# Search over biaxial strain in the (001) plane for a prescribed minimum direct gap of PtS (P4_2/mmc)

We sought the biaxial strain in the (001) plane at which the minimum direct gap of PtS (P4_2/mmc) reaches 1.05 eV, within 0.02 eV, using G0W0@PBE calculations in ABINIT. Structural relaxation had been carried out with PBEsol before the present calculations. Runs are available at -2, -1, 0, +1 and +2 % and at no other settings.

The initial setting of 0 % results in 1.12 eV. The value is too high. A further run at +1 % was needed to determine the direction of the trend, and gives 1.20 eV. A straight line through the last two runs reaches the target at about -0.9 %. The nearest available setting is -1 %, which gives 1.04 eV. With the target of 1.05 eV now matched within the tolerance, the search ends after three runs.

For completeness, the calculations are collected in the following table in chronological order.

| strain (%) | minimum direct gap (eV) |
|---|---|
| 0 | 1.12 |
| 1 | 1.20 |
| -1 | 1.04 |